Which strain along [010] under uniaxial stress gives CsAlTeSe (Fmmm) a band gap of 2.20 eV, within 0.01 eV? Runs with PBE in VASP are carried out until this is settled. Runs are available at -1.5, 0, +1.5 and +3 % and at no other settings.

The first run, at -1.5 %, gives 2.10 eV. An extreme setting was tried first. Its result falls short of the target, which leaves settings on one side only. Next: +1.5 %, with 2.21 eV. Since this is within the tolerance, the search is complete. An interpolation between the runs places the exact value of 2.20 eV at about +1.23 %.